The goal is a minimum direct gap of 0.349 eV for In3As2P (Pmm2), within 0.004 eV. We change the biaxial strain in the (001) plane and calculate the minimum direct gap with r2SCAN+D3(BJ), using VASP 6.6.1. Before these calculations, the structures were relaxed with a different method, r2SCAN. The available settings are -2, -1, 0, +1 and +2 %. No other values can be used.

First we calculate at -1 %. This gives 0.362 eV. The value is too high. We do not yet know the direction. A second run at -2 % gives 0.369 eV. We draw a straight line through the last two results. It meets the target at about +0.9 %. We run at +1 %, the closest setting we have, and get 0.272 eV. The target lies between the results at -1 % and +1 %. So we try 0 %, which lies between them. The result is 0.351 eV. At 0 % we get 0.351 eV. This meets the target of 0.349 eV. It took four runs. If we interpolate between the runs, we get exactly 0.349 eV at about +0.03 %.